The task is to pick, from 12 crystals that contain nitrogen, a crystal with a band gap of 0.46 eV within 0.10 eV. We calculate the band gap with PBEsol+D3(BJ) in SIESTA, one candidate at a time. The geometries used here come from an earlier relaxation with r2SCAN. The following table gives the known mean atomic mass for every candidate.

| candidate | structure | mean atomic mass (u) |
|---|---|---|
| AlGa5N6 | P31m | 38.30 |
| Al3B5N8 | Cm | 15.44 |
| Si2SnN4 | P2_1/m | 32.99 |
| LaN | rock salt | 76.46 |
| AlGaIn6N8 | P3m1 | 56.11 |
| AlGaIn4N6 | P3 | 53.34 |
| GaN | zinc blende | 41.87 |
| AlN | zinc blende | 20.49 |
| La2AsN | P4/mmm | 91.69 |
| In6As5N | P31m | 89.79 |
| MgGa2SiN4 | I-42m | 30.98 |
| Al3Ga3In2N8 | Pm | 39.49 |

For crystals that contain nitrogen, a higher mean atomic mass mostly goes with a smaller band gap, as earlier results show. We use this to choose among the candidates.

We begin with Al3Ga3In2N8, which gives 1.15 eV.

The value lies above the target, so the next candidate should have a higher mean atomic mass. We choose AlGaIn4N6 (53.34 u) and obtain 0.51 eV.

This is the crystal we wanted, and the search ended after two runs.